The goal is a mean nearest-neighbour distance of 2.083 Å for TaNbN2 (P-6m2), within 0.002 Å. We look for the thickness of a film with (11-20) faces that gives it. The runs use LDA in VASP. Nothing between the listed points is computed. The available settings are 4.4, 5.8, 7.3 and 8.8 Å.

First try: 8.8 Å. That gives 2.130 Å.

With the extreme setting yielding an excessive value in the first run, the remaining candidates all lie on a single side. The subsequent calculation at 5.8 Å returns 2.089 Å.

Still short of the target, though moving the right way. At 4.4 Å we get 2.084 Å.

This is close enough to 2.083 Å. We are done, after three runs.